Finding the biaxial strain in the (0001) plane that gives Al2Ga5InSe8 (P3m1) a chosen mean nearest-neighbour distance

The question here is at which biaxial strain in the (0001) plane the mean nearest-neighbour distance of Al2Ga5InSe8 (P3m1) reaches 2.5052 Å, within 0.0020 Å. We answer it with PBE+D3(BJ) calculations in GPAW 26.7.0. The settings we can run are -3, -1.5, 0, +1.5 and +3 %, and those are the only ones available to us.

We begin at +3 %, which gives 2.5181 Å. Here the physics tells us where to go: stretching a crystal usually moves its atoms apart. Our value is too high, so we step to 0 % and get 2.4944 Å.

A straight line through the two most recent points crosses the target at about +1.4 %. Running at the nearest setting, +1.5 %, gives 2.5064 Å. Close enough, so no further runs are needed.